# On the choice of share of Zn replaced by Cd that gives ZnSe (P4/nmm) a desired lattice parameter c

We ask what share of Zn replaced by Cd brings the lattice parameter c of ZnSe (P4/nmm) to 4.62 Å, allowing a deviation of 0.04 Å. The answer is sought through calculations with r2SCAN+D4 in the unnamed plane-wave code. At our disposal are runs at the settings 0, 25, 50, 75 and 100 % and at no others, and it is within this set that the answer has to be found.

We begin at 25 %, where the calculation gives 5.21 Å. The result exceeds the target. With only one run it is not yet known which way the setting should change, so a second run follows at 75 %, and it yields 4.71 Å. The last step went the right way but not far enough, so the next run goes further, to 100 %. It gives 4.60 Å. That is close enough to 4.62 Å, so no further run is needed.

Taken together, the runs form the sequence set out in the following table.

| share replaced (%) | c (Å) |
|---|---|
| 25 | 5.21 |
| 75 | 4.71 |
| 100 | 4.60 |